We look for the biaxial strain in the (001) plane that brings the in-plane stress of Si2GeO6 (C222) to −0.62 GPa within 0.10 GPa, calculating with PET-OMat-S in UPET 0.3.1. Within this protocol, a run can be made at each of -1, -0.5, +0.5 and +1 %, and at no setting outside this list.

We begin at +0.5 %, which yields 0.59 GPa. So far the result is too high. It is known that more stretching needs more tensile stress. The search therefore continues with −0.5 %, and the calculation returns −0.58 GPa. The deviation from the target is now within the tolerance. The search therefore ends after two runs.